Target Young's modulus: 61.2 GPa, within 10.0 GPa. Candidates: 8 crystals that contain yttrium. Calculated one by one, optB88-vdW, VASP 6.6.1. Volume per atom of the candidates, from earlier calculations:

```
candidate	structure	volume per atom (Å³)
YN	rock salt	14.661
YSn3	Cu3Au type	26.342
YBi	rock salt	31.487
YAlO3	cubic perovskite	10.120
YPb3	Cu3Au type	29.035
YGa3	Cu3Au type	19.560
YIn3	Cu3Au type	25.005
YAl3	Cu3Au type	19.420
```

Earlier results on crystals that contain yttrium: as the volume per atom rises, the Young's modulus mostly falls. A larger volume per atom usually means a lower Young's modulus. This guides which candidate to try.

1. First candidate: YAlO3. Young's modulus: 356.7 GPa.
2. The value is too high. With a larger volume per atom of 26.342 Å³, YSn3 is next and gives 43.7 GPa.
3. Linear estimate: volume per atom near 25.435 Å³. Nearest remaining candidate is YIn3, at 25.005 Å³. Got 62.9 GPa.

That matches the target of 61.2 GPa. This is the crystal we looked for.